Looking through crystals that contain hafnium for a given elastic constant C11

So here's the problem: of 13 crystals that contain hafnium, which one has an elastic constant C11 of 140.13 GPa, to within 1.00 GPa? We'll compute the elastic constant C11 one candidate at a time, with PBE+D3(BJ) in the unnamed code.

From earlier calculations, we already know the formation energy of each candidate:

| candidate | formation energy (eV/atom) |
|---|---|
| ZrHf2Se5S (P3m1) | -1.389 |
| Hf2SeS3 (P3m1) | -1.601 |
| Hf2Se3S (P3m1) | -1.419 |
| HfSeS (P-3m1) | -1.506 |
| Zr3Hf4TiS16 (P-3m1) | -1.642 |
| HfTaSeS3 (P3m1) | -1.315 |
| Zr3HfSe8 (P-3m1) | -1.339 |
| Hf3SeS5 (P3m1) | -1.632 |
| Zr3HfP4I4 (P3m1) | -0.947 |
| Hf2TiSe6 (P-3m1) | -1.241 |
| ZrHf4Ti3S16 (P-3m1) | -1.566 |
| Zr2Hf3Se10 (P-3m1) | -1.334 |
| Hf2Se3S (P-3m1) | -1.416 |

The choice is guided by earlier results for crystals that contain hafnium, in which a higher formation energy mostly came with a lower elastic constant C11.

First we calculate HfSeS. The result is 126.86 GPa. The value is below the target, so we move to Zr3Hf4TiS16, with its lower formation energy of -1.642 eV/atom. It gives 144.34 GPa. Using a straight line through the two latest results, we'd want a formation energy of about -1.609 eV/atom. Among those left, Hf2SeS3 is nearest at -1.601 eV/atom, and its result is 137.10 GPa. We're under the target, so the next candidate should have a lower formation energy. Hf3SeS5 has -1.632 eV/atom, and it comes out at 139.56 GPa. This is close enough to the target of 140.13 GPa, so the search can stop with this crystal.